# Choosing the share of In replaced by Ga that gives InTe (I4/mcm) a wanted lattice parameter c

At which share of In replaced by Ga does the lattice parameter c of InTe (I4/mcm) come to 6.818 Å, within 0.010 Å? This is answered with calculations in SIESTA 5.4.2, using LDA. The available settings are limited to 0, 25, 50, 75 and 100 %.

At 0 %, the first run gives 7.039 Å. With the starting setting at the edge of what is available and its result above the target, the search can only proceed in one direction. It moves to 50 %, where the calculation returns 6.840 Å.

The value moved toward the target without reaching it. The search continues in the same direction at 75 %. It yields 6.815 Å. The result lies within the tolerance. The search took three runs in total.